This section searches 12 films with (111) faces for a crystal with an ionisation energy of 8.649 eV, to within 0.200 eV. Each candidate in turn is calculated in VASP 6.6.1 with HSE06. The crystal structures had been relaxed beforehand with PBE.

For every candidate the band gap is already known from earlier calculations. The table below collects these values.

```
candidate	crystal structure	film	band gap (eV)
Sr3Cl2F4(111)	–	10 Å, Cl at the surface	6.79
Ag2O(111)	Pn-3m	8.3 Å	1.48
Rb2SnBr6(111)	Fm-3m	19.1 Å	2.47
Si(111)	diamond	12.6 Å, H-capped	1.66
Sr3H2F4(111)	–	10 Å, H at the surface	5.35
Sr3H4Br2(111)	–	10 Å, Br at the surface	3.00
Sr3H4Cl2(111)	–	10 Å, Cl at the surface	3.08
BaF2(111)	fluorite	10.9 Å	7.76
Rb2TiCl6(111)	Fm-3m	17.7 Å	3.55
Ge(111)	diamond	16.6 Å, H-capped	0.84
SrF2(111)	–	10 Å, F at the surface	8.10
Cs2TeCl6(111)	Fm-3m	6.2 Å	3.71
```

Within films with (111) faces, earlier results show the ionisation energy mostly rising as the band gap does, so that a larger band gap points to a higher ionisation energy. This guides the selection.

A first calculation, for Rb2TiCl6(111), yields an ionisation energy of 7.660 eV. This is too low, so a crystal with a larger band gap comes next: Sr3H2F4(111), with 5.35 eV. It gives 6.402 eV. With Sr3H2F4(111), the result departs from the target rather than approaching it. This shows that the band gap is not all that matters, and the search continues. Since the value falls short of the target, the search moves to SrF2(111), whose band gap of 8.10 eV is larger. Its result is 9.245 eV. Drawing a straight line through the last two points, one expects the target at a band gap of roughly 7.52 eV. The nearest remaining crystal is BaF2(111), with 7.76 eV, which yields 8.778 eV. That matches the target of 8.649 eV within the tolerance, so this is the crystal that was looked for.